### Screening crystals of three elements for a target Fermi velocity

Among 8 crystals of three elements, the one with a Fermi velocity of 6.1 ×10⁵ m/s, within 0.1 ×10⁵ m/s, was sought by calculating one candidate after another with r2SCAN+SOC in the unnamed code. Known from earlier work, the volume per atom of each candidate appears in the table below.

\begin{tabular}{lr}
\hline
candidate & volume per atom (Å³) \\
\hline
VSiC2 (R3m) & 10.91 \\
MoSiC2 (R3m) & 11.61 \\
LuPd2Sn (Heusler) & 18.48 \\
TiPd2Sn (Heusler) & 16.52 \\
NbSiC2 (R3m) & 12.30 \\
Al2SbAs (P4/mmm) & 21.02 \\
ScPd2Sn (Heusler) & 17.47 \\
WSiC2 (R3m) & 11.61 \\
\hline
\end{tabular}

For crystals of three elements, previous results indicate that the Fermi velocity is mostly higher when the volume per atom is larger, and the search made use of this. The search begins with NbSiC2, which gives a Fermi velocity of 3.4 ×10⁵ m/s. The value is too low, which points to a crystal with a larger volume per atom, and Al2SbAs, whose volume per atom is 21.02 Å³, yields 6.1 ×10⁵ m/s. This crystal meets the target within the tolerance and ends the search.